For TiCo6SiGe5 (P6mm), the question is which pressure gives a mean nearest-neighbour distance of 2.340 Å, within 0.002 Å. Calculations with LDA, run in CP2K, are used to answer it. Calculations are available only at the following settings: 0, 5, 10 and 15 GPa.

A first calculation at 0 GPa yields 2.382 Å. The value so far is too high. Since pressure usually brings the atoms closer together, the next setting to try is 5 GPa, which gives 2.366 Å.

Drawing a straight line through the last two points gives about 13.1 GPa for the target. The nearest setting we can use is 15 GPa. It gives 2.339 Å. The value is within the tolerance, which completes the search after three runs.